Which of the films that contain titanium has the wanted density of states near the Fermi level

We look for a crystal with a density of states near the Fermi level of 1.1 states/eV per atom, allowing 0.1 states/eV per atom, among 17 films that contain titanium. One candidate at a time is calculated with PBE in Quantum ESPRESSO.

Values of the mean nearest-neighbour distance for all candidates, known from earlier calculations, are given here.

```
candidate       crystal structure                    film  mean nearest-neighbour distance (Å)
TiBeB(11-20)                P-6m2                   6.6 Å                               2.0019
Ti2ZnPt(110)                 P4mm                   6.8 Å                               2.6353
Ti2CrN3(010)                 Immm                   6.3 Å                               2.0468
TiSiGe(010)                  Imm2                   7.0 Å                               2.6553
TiW(010)                     Cmmm                   9.1 Å                               2.6883
Ti3Nb(100)                 I4/mmm                   6.0 Å                               2.7269
TiAl(10-10)                 P-3m1                   7.7 Å                               2.7504
ZrTiN(010)                   Cmmm                  11.5 Å                               2.1457
Ti4CN3(11-20)                R-3m                   6.0 Å                               2.0126
TiAs(11-20)              P6_3/mmc                   5.5 Å                               2.4680
HfTi2N3(10-10)              P-3m1                   8.0 Å                               2.0330
ZrTi3N4(010)                 C2/m                   6.1 Å                               2.0160
HfTiCN(110)                P4/mmm                   4.5 Å                               2.1404
TiMoN2(10-10)               P-3m1                   5.0 Å                               2.0451
ZrTi2N3(110)               I4/mmm                   6.6 Å                               2.0831
ZrTiNb2N4(010)               C2/m                   7.8 Å                               2.0715
TiC(001)                        –  9 Å, Ti at the surface                               2.1226
```

Within films that contain titanium, the density of states near the Fermi level has mostly been higher where the mean nearest-neighbour distance is larger, according to earlier results. This rule, limited to films that contain titanium, steers the choice of candidates. The first calculation, for HfTiCN(110), gives a density of states near the Fermi level of 0.3 states/eV per atom. The value is too low. A larger mean nearest-neighbour distance should help, so TiW(010) (2.6883 Å) is next. Its result is 1.5 states/eV per atom. A linear estimate from the last two results places the target near a mean nearest-neighbour distance of 2.5057 Å. The closest remaining candidate is TiAs(11-20), at 2.4680 Å. It gives 0.7 states/eV per atom. A linear estimate through the last two results gives a mean nearest-neighbour distance of about 2.5781 Å. Next is Ti2ZnPt(110), with 2.6353 Å, the closest among the remaining candidates. The result is 1.1 states/eV per atom. This crystal is the one that was looked for, so the search ends here.